Calculations with PBEsol in GPAW 26.7.0, one candidate at a time, are used to find which of 8 crystals of space group P4/nmm that contain gallium has a lattice parameter a of 4.1247 Å, within 0.0200 Å. The table below lists the candidates with their mean atomic mass, which is already known.

```
candidate,mean atomic mass (u)
GaBi,139
BaGa2CdPd,99
CeGa2Pd2,98
CaZn2Ga2,62
SrGa2CdPd,89
NaGa2CdPd,76
NaAlGa,40
CaGa2CdPd,80
```

For crystals of space group P4/nmm that contain gallium, earlier results suggest that the lattice parameter a tends to be larger when the mean atomic mass is higher. We let this guide the search. We start with NaAlGa. The calculation gives 4.0533 Å. The value falls short, which points to a crystal with a higher mean atomic mass. For CaZn2Ga2 (mean atomic mass 62 u) the calculation yields 4.1239 Å. We have found the crystal we were looking for, which ends the search.